Searching crystals that contain yttrium for a given density

There are 11 candidates, all crystals that contain yttrium. The goal is a density of 9.3 g/cm³, with a tolerance of 0.3 g/cm³. Calculations use SCAN in GPAW 26.7.0, one crystal at a time. Below, each candidate appears with its known mean atomic mass.

| candidate | structure | mean atomic mass (u) |
|---|---|---|
| YPb3 | Cu3Au type | 178 |
| Y2Se2S | P-6m2 | 74 |
| YAg3B | Pm-3m | 85 |
| YP6 | Pm-3m | 39 |
| YB6 | Pm-3m | 22 |
| YBi | rock salt | 149 |
| Na3YF6 | Fm-3m | 27 |
| YMg2PC | P4mm | 36 |
| YMg2SbC | P4/mmm | 54 |
| YGa3 | Cu3Au type | 75 |
| YMg2AsC | P4mm | 45 |

Earlier results for crystals that contain yttrium show a trend. Those with a higher mean atomic mass mostly have a higher density. This guides the choice.

The opening candidate, Y2Se2S, yields 4.1 g/cm³. The value lies below the target. A candidate with a higher mean atomic mass is needed. YPb3, at 178 u, gives 10.5 g/cm³. By a linear estimate, the target lies near a mean atomic mass of 158 u. The next candidate is YBi (149 u), the closest left. It gives 8.0 g/cm³. The search is complete, with three runs made in total. It did not find the wanted crystal. Its mean atomic mass should be between 149 u and 178 u, judging by the results and the search rule. The untried candidates all lie outside that range. YPb3's result of 10.5 g/cm³ was the closest.